Candidates from crystals of space group C2/m with a prescribed formation energy

Which of 13 crystals of space group C2/m has a formation energy of -1.8365 eV/atom within 0.0800 eV/atom? To answer this, candidates were calculated one after another using PBE as implemented in ABINIT 10.8.3.

The volume per atom of each candidate, as known from earlier calculations, is listed in the table below.

| candidate | volume per atom (Å³) |
|---|---|
| Al2O3 | 9.6 |
| Li2YScS4 | 19.3 |
| Na2LiRh3O6 | 10.8 |
| Zr2PtSnS8 | 23.3 |
| K4LiGaF8 | 16.0 |
| Sr2HfSnO6 | 13.8 |
| NaTi2BiO6 | 15.8 |
| Li2ScBiS4 | 20.1 |
| Li2ScSbS4 | 19.4 |
| K4LiAlF8 | 15.5 |
| TiO2 | 12.1 |
| Li2ScAsS4 | 18.1 |
| K4LiInF8 | 17.7 |

Among crystals of space group C2/m, a larger volume per atom has in earlier results mostly gone with a higher formation energy. The selection of candidates was guided accordingly.

The first calculation, for Zr2PtSnS8, yields a formation energy of -0.8841 eV/atom. As the result exceeds the target, we turned to Li2YScS4, whose volume per atom is smaller (19.3 Å³). The calculated value is -1.8285 eV/atom. This is the crystal sought, identified after two runs.